Pressure as a control parameter for the maximum atomic spin moment of Ti3VN4 (Pm-3m)

For Ti3VN4 (Pm-3m), the pressure is varied until the maximum atomic spin moment comes within 0.009 μB of 0.243 μB, with each setting calculated in VASP 6.6.1 at the LDA level. The crystal structures used here had been relaxed beforehand with r2SCAN. Only the settings 0, 2.5, 5 and 10 GPa are available for runs.

The first run is made at 0 GPa and gives 0.326 μB.

With the first run made at a limit of the range and its value too high, settings on only one side are left for consideration. 5 GPa is selected next. The result is 0.249 μB.

The search therefore ends, the target of 0.243 μB having been reached within the tolerance after two runs.